## Share of Te replaced by S and the lattice parameter a of ZnTe (zinc blende)

The aim was to find the share of Te replaced by S at which the lattice parameter a of ZnTe (zinc blende) reached 5.5627 Å, within 0.0400 Å. Each run was an r2SCAN calculation in the unnamed plane-wave code. No runs were possible at settings other than 0, 25, 50, 75 and 100 %.

At 100 %, the first result was 5.3893 Å. The value from the first run, made at the edge of the available settings, was too low. This left settings on one side only. 75 % came next and gave 5.5754 Å. The result matched the target of 5.5627 Å within the tolerance, and no further runs were made.